This section determines the pressure at which the Fermi velocity of NiAs (NiAs type) reaches 5.98 ×10⁵ m/s, within 0.01 ×10⁵ m/s, using PBEsol calculations in VASP 6.6.1. Calculations are available only at the settings 0, 2, 4 and 8 GPa.

At 0 GPa, the initial run gives 5.84 ×10⁵ m/s.

The value from the first run, made at the end of the available range, is too low. The search accordingly moves to the settings that remain on one side, beginning with 2 GPa, which gives 5.92 ×10⁵ m/s.

A linear estimate from the last two results places the target near 3.5 GPa. The closest setting available, 4 GPa, yields 5.99 ×10⁵ m/s.

This is within the tolerance, and the search ends after three runs.